Search for a target substitution energy among fluorine-doped crystals that contain carbon

The aim is to identify, among 10 fluorine-doped crystals that contain carbon, a crystal whose substitution energy is −2.731 eV to within 0.090 eV. Candidates are calculated one after another with SevenNet-0 using SevenNet. The change in volume per atom of each candidate is known from earlier calculations and is listed below.

```
candidate   crystal structure                     defect  change in volume (%)
Ti4CN3                  Pm-3m  F-doped, cell of 32 atoms                 0.967
TiTaCN                    R3m  F-doped, cell of 28 atoms                 1.192
HfTaC2                 P4/mmm  F-doped, cell of 32 atoms                 0.577
Hf2Ta3NbC6                 Pm  F-doped, cell of 24 atoms                 1.246
Zr2Ta5C7                 R-3m  F-doped, cell of 42 atoms                 1.046
HfTiC2                 P4/mmm  F-doped, cell of 32 atoms                 0.108
Hf4BC3                  Pm-3m  F-doped, cell of 32 atoms                −0.415
ZrHfC2                   R-3m  F-doped, cell of 28 atoms                 0.540
Si2C3                   I-4m2  F-doped, cell of 50 atoms                 0.611
Zr2Ti2CN3                R-3m  F-doped, cell of 32 atoms                 1.277
```

Among fluorine-doped crystals that contain carbon, a larger change in volume per atom has mostly gone with a higher substitution energy in earlier results, and the search uses this as a guide.

The first calculation, for F-doped Zr2Ta5C7, yields −1.515 eV.

The value is above the target. Next comes a crystal with a smaller change in volume per atom: F-doped HfTaC2, at 0.577 %. Its result is −2.049 eV.

On a straight line through the last two points, the target corresponds to a change in volume per atom of approximately −0.022 %. The nearest remaining crystal, F-doped HfTiC2 (0.108 %), gives −3.796 eV.

A linear estimate from the last two results places the target near a change in volume per atom of 0.394 %. The closest remaining candidate is F-doped ZrHfC2, at 0.540 %, which yields −3.325 eV.

After four runs, the search is complete and has not found the wanted crystal. The interval from 0.540 % to 0.577 % is where its change in volume per atom is expected to lie, judging by the results so far and the search rule, yet no remaining candidate falls inside it. The value closest to the aim of −2.731 eV was −3.325 eV, obtained for F-doped ZrHfC2.